Finding the strain along [11-20] under uniaxial stress at which CoNi2Cu (R3m) reaches a target density

We look for the strain along [11-20] under uniaxial stress at which CoNi2Cu (R3m) has a density of 8.850 g/cm³. A difference of 0.008 g/cm³ is allowed. The runs use EAM in LAMMPS. Only a fixed set of settings can be used. These are -2.4, -1.2, 0, +1.2 and +2.4 %.

Our first calculation is at 0 %. It yields 8.918 g/cm³. From physics we know that stretching a crystal usually lowers its density. The current value is too high, so we move to +2.4 %. The result is 8.832 g/cm³. Since the target falls between the results at 0 % and +2.4 %, we go to +1.2 %. There we obtain 8.874 g/cm³. So none of the available settings works. The results for the neighbours +1.2 % and +2.4 % enclose 8.850 g/cm³, yet both lie outside the tolerance. The nearer one is +2.4 %, with 8.832 g/cm³. A straight line through both results reaches 8.850 g/cm³ near +1.9 %.